At which biaxial strain in the (111) plane does the band gap of ZnS (zinc blende) reach 2.210 eV, within 0.004 eV? We answer this with PBEsol+D3 calculations in GPAW 26.7.0. The calculations can be set up for the following settings and no others: -0.5, 0, +0.5 and +1 %.

A first run at 0 % returns 2.201 eV. This is too low, and one run does not show which way to go. A second run at -0.5 % gives 2.211 eV. This falls within the tolerance. The search is complete after two runs.